A band gap of 1.91 eV, within 0.07 eV, is the target. The 11 candidates are crystals that contain bismuth, and each is calculated individually with GLLB-SC in GPAW. Structural relaxation preceded these calculations and was done with PBEsol. The table below gives the known mean atomic mass for every candidate.

\begin{tabular}{lrr}
\hline
candidate & structure & mean atomic mass (u) \\
\hline
BiSbTe3 & C2 & 142.7 \\
Ca2BiCl & P3m1 & 81.1 \\
Rb2TlBiCl6 & Fm-3m & 79.7 \\
KBiS2 & R-3m & 78.0 \\
BiSbO4 & C2/c & 65.8 \\
NaBiO3 & R-3 & 56.0 \\
CaMg2Bi2 & P-3m1 & 101.3 \\
Cs2AgBiBr6 & Fm-3m & 106.2 \\
BiSbO4 & P2\_1/c & 65.8 \\
K2AuBi & Cmcm & 121.0 \\
K3Bi & Fm-3m & 81.6 \\
\hline
\end{tabular}

Earlier results for crystals that contain bismuth show that those with a higher mean atomic mass mostly have a smaller band gap. This guides the choice of candidates.

Beginning with BiSbO4 (P2_1/c), the calculated band gap is 2.92 eV.

Since the result lies above the target, a crystal with a higher mean atomic mass is taken next: K3Bi, at 81.6 u, which gives 1.94 eV.

The result meets the target of 1.91 eV within the tolerance. This crystal is the one sought, and the search ends after two runs.